We next determine the pressure that gives NiCu (R-3m) a mean nearest-neighbour distance of 2.4607 Å, within 0.0010 Å, through a series of r2SCAN+rVV10 calculations in the unnamed code. Runs are available at 0, 2, 4 and 6 GPa and at no other settings.

Beginning at 0 GPa, we find 2.4684 Å. The value so far is too high. Since pressure usually brings the atoms closer together, the next run moved to 2 GPa, which gave 2.4607 Å. The result falls within the tolerance, so this setting is the one we keep.